**Search over biaxial strain in the (001) plane for a target maximum zone-centre phonon frequency without LO shift in CaHBr (P4/nmm)**

At which biaxial strain in the (001) plane does the maximum zone-centre phonon frequency without LO shift of CaHBr (P4/nmm) come to 1162.1 cm⁻¹, within 1.0 cm⁻¹? Calculations with SevenNet-l3i5+D3(BJ) in SevenNet are used to answer this. Runs are possible at -1, 0, +1 and +2 % only, so the answer has to be one of these settings.

A first run is made at 0 % and gives 1171.5 cm⁻¹. Since the value is above the target and a single run gives no direction, a second run follows at +2 %, giving 1150.7 cm⁻¹.

Linear estimation from the last two runs gives about +0.9 %. At +1 %, the closest setting available, the result is 1162.0 cm⁻¹. That result lies close enough to 1162.1 cm⁻¹, so no further run is needed.

Below, the runs are collected in the order in which they were performed.

```json
[
  {"strain (%)": 0, "max. phonon at Γ, no LO shift (cm⁻¹)": 1171.5},
  {"strain (%)": 2, "max. phonon at Γ, no LO shift (cm⁻¹)": 1150.7},
  {"strain (%)": 1, "max. phonon at Γ, no LO shift (cm⁻¹)": 1162.0}
]
```